Matching a wanted maximum zone-centre phonon frequency without LO shift within crystals that contain sodium

I searched 12 crystals that contain sodium for a maximum zone-centre phonon frequency without LO shift of 2215.8 cm⁻¹, with a tolerance of 30.0 cm⁻¹, calculating one candidate at a time with PET-OMat-S in UPET 0.3.1.

The table below gives the known mean atomic mass of each candidate.

| candidate | structure | mean atomic mass (u) |
|---|---|---|
| NaN3 | R-3m | 16.25 |
| NaHgSb | P4/nmm | 115.11 |
| NaYNi4Si2 | P-6m2 | 50.35 |
| K3Na3Li6As4 | Cm | 32.97 |
| NaGa2CuTe4 | I-42m | 92.05 |
| Na6InAuS4 | R-3 | 48.16 |
| Na8SeS3 | Pm-3m | 29.92 |
| Na6WGeO8 | P2 | 32.65 |
| Ba2NaLiSb2 | P-62m | 91.35 |
| Na2TiMoO6 | Pmm2 | 28.58 |
| NaHf2FeO6 | I-42m | 53.18 |
| NaAu | Fd-3m | 109.98 |

For crystals that contain sodium, earlier results show that those with a higher mean atomic mass mostly have a lower maximum zone-centre phonon frequency without LO shift, so I used that to guide the choice.

The first run, on NaYNi4Si2, gives 380.6 cm⁻¹.

To bring the value up, Na2TiMoO6 is chosen for its lower mean atomic mass (28.58 u). Result: 796.6 cm⁻¹.

The value is too low, so NaN3 is tried next for its lower mean atomic mass of 16.25 u. It gives 2235.5 cm⁻¹.

This crystal is the one I was searching for.